### Finding a target band gap among crystals of space group C2

Using HSE06@PBE in GPAW, I calculate the band gap of 13 crystals of space group C2 one by one until one comes to 5.77 eV, within 0.20 eV. The crystal structures come from an earlier relaxation with PBEsol.

The mean atomic mass of each candidate is already known and listed below.

| candidate | mean atomic mass (u) |
|---|---|
| Si2SeS3 | 39 |
| Ga2Ag2SeS3 | 66 |
| Ge2CO6 | 28 |
| YInSi2O7 | 34 |
| Si5Ge6Pb | 65 |
| NaLiAl2Si4O12 | 19 |
| SiSnSe4 | 77 |
| Ga3In5Se8 | 88 |
| Al2GaIn2Sb5 | 96 |
| KInP2O7 | 30 |
| Al3Ga2As5 | 60 |
| LaLuSi2O7 | 44 |
| ZrSi3O8 | 25 |

Among crystals of space group C2, earlier results show that a higher mean atomic mass mostly comes with a smaller band gap. So I use the mean atomic mass to decide which candidate to try.

I start with Al3Ga2As5. The calculation gives 2.07 eV. The result is below the target. I therefore choose ZrSi3O8, with a lower mean atomic mass of 25 u, and get 7.00 eV. From a linear estimate through the last two results, I expect the target near a mean atomic mass of 34 u. The closest remaining candidate is YInSi2O7, at 34 u. It yields 5.48 eV. By a straight line through the two latest results, the target should lie at a mean atomic mass near 32 u. The remaining crystal closest to this is KInP2O7 (30 u). Its result is 5.76 eV. This is the crystal I was looking for, so the search ends after four runs.